## Finding the biaxial strain in the (001) plane that gave SrO2 (Cmcm) a set band gap

Task: find the biaxial strain in the (001) plane at which the band gap of SrO2 (Cmcm) reached 7.239 eV, within 0.004 eV. Calculations were run with DD-RSH-CAM in the unnamed plane-wave code. Structures used here came from an earlier relaxation with r2SCAN. The runs were limited to -1, 0, +1 and +2 %. No other settings were possible.

The series began at 0 %, with a result of 7.228 eV. Too low. With only one point the direction was not known, so a second run followed at +1 %, giving 7.183 eV.

The change went away from the target. Reversed to -1 %, which gave 7.238 eV. That met the target within the tolerance. The search was closed after three runs.